Searching nitrogen interstitials for a target defect formation energy

The task: find one of 13 nitrogen interstitials whose defect formation energy is 2.17 eV, within 0.20 eV. We calculate candidates one by one with PBEsol in VASP 6.6.1. For each candidate, earlier calculations provide the maximum shift of a host atom. We list these values below.

| candidate | crystal structure | defect | max. shift of a host atom (Å) |
|---|---|---|---|
| ScInN2 | P3m1 | N interstitial, cell of 37 atoms | 0.47 |
| Fe3Ge | Cu3Au type | N interstitial, cell of 33 atoms | 0.06 |
| NiSi2 | fluorite | N interstitial, cell of 25 atoms | 0.32 |
| GaAl3N4 | P-42m | N interstitial, −3% biaxial strain in the (001) plane, cell of 33 atoms | 0.67 |
| Sb | R-3m | N interstitial, cell of 33 atoms | 0.80 |
| ZrCo2 | cubic Laves | N interstitial, cell of 25 atoms | 0.47 |
| CoSi2 | fluorite | N interstitial, cell of 25 atoms | 0.34 |
| Mg | fcc | N interstitial, cell of 28 atoms | 0.07 |
| Ga2AsN | P-4m2 | N interstitial, cell of 33 atoms | 0.64 |
| ZrAlWC | P-6m2 | N interstitial, cell of 33 atoms | 0.09 |
| HfTi2N3 | I4/mmm | N interstitial, cell of 31 atoms | 0.66 |
| La4B2N5 | C2/m | N interstitial, cell of 34 atoms | 0.63 |
| TiIrO4 | Cmmm | N interstitial, cell of 25 atoms | 0.90 |

We draw on earlier results for nitrogen interstitials. In these, a larger maximum shift of a host atom mostly means a higher defect formation energy. That steers the choice. The first candidate is the N interstitial in TiIrO4. Its defect formation energy comes out as 3.59 eV. Above the target. Next comes the N interstitial in GaAl3N4, with a smaller maximum shift of a host atom of 0.67 Å. It gives 5.17 eV. Against expectation, the N interstitial in GaAl3N4 takes us further from the target. Other factors besides the maximum shift of a host atom matter. We keep searching. We need a lower value, so we move to a smaller maximum shift of a host atom. The N interstitial in NiSi2 has 0.32 Å and gives 1.60 eV. The linear estimate gives a maximum shift of a host atom of about 0.38 Å. Of the crystals left, the N interstitial in CoSi2 lies nearest, at 0.34 Å. We get 1.42 eV. The N interstitial in CoSi2 breaks the rule of thumb. Its result moves away from the target. The maximum shift of a host atom alone does not decide. We continue. We need a higher value, so we move to a larger maximum shift of a host atom. The N interstitial in ScInN2 has 0.47 Å and gives 2.23 eV. This crystal fits the target of 2.17 eV. We end the search here.